Finding the pressure that gives Ge3SnTe2S2 (P4/mmm) a target lattice parameter c

Which pressure gives Ge3SnTe2S2 (P4/mmm) a lattice parameter c of 11.357 Å, to within 0.006 Å? Runs with LDA in CP2K 2026.2 settle the question. You can run the calculation only at 0, 0.5, 1, 1.5 and 2 GPa.

You start at 0 GPa and obtain 11.412 Å. So far the result is too high. We know that pressure usually shortens the lattice parameters. This tells us which side to search, and the next run uses 1 GPa, which gives 11.353 Å.

That meets the target within the tolerance. The search ends here, after two runs. An interpolation between the runs puts exactly 11.357 Å at about 0.932 GPa.